# Biaxial strain in the (11-20) plane as a route to a target density in Co2RuSi6 (P-3m1)

This search looks for the biaxial strain in the (11-20) plane at which the density of Co2RuSi6 (P-3m1) equals 5.149 g/cm³, to within 0.006 g/cm³. All runs are done with MACE-MPA-0 in MACE. The search is limited to the settings -1, 0, +1 and +2 %, since runs are possible there and nowhere else.

The first run, at 0 %, gives 5.223 g/cm³.

The current result is too high, and stretching a crystal usually lowers its density. The search therefore continues with +2 %, which gives 5.152 g/cm³.

This is within the tolerance, and the search ends after two runs.